The goal is a density of 5.29 g/cm³, within 0.30 g/cm³. We test 10 crystals of two elements one by one, using PW91 in VASP. The known mean atomic masses of the candidates are as follows.

| candidate | structure | mean atomic mass (u) |
|---|---|---|
| Ag2O | Pn-3m | 77.2 |
| Mg3Sb2 | P-3m1 | 63.3 |
| TaSe2 | CdI2 type | 113.0 |
| ScGa3 | Cu3Au type | 63.5 |
| TiPt | CsCl type | 121.5 |
| ScS | rock salt | 38.5 |
| BAs | zinc blende | 42.9 |
| InPd | CsCl type | 110.6 |
| PbSe | rock salt | 143.1 |
| CuPt | P4/nmm | 129.3 |

In earlier results for crystals of two elements, a higher density mostly comes with a higher mean atomic mass. Candidates are chosen with this in mind.

The first candidate is CuPt. Its density comes out at 15.40 g/cm³. This is too high, so a crystal with a lower mean atomic mass is next: ScS, with 38.5 u. It gives 3.59 g/cm³. By a straight line through the last two points, the target lies near a mean atomic mass of 51.6 u. We take BAs, with 42.9 u, and obtain 5.09 g/cm³. It meets the target within the tolerance. The search ends after three runs.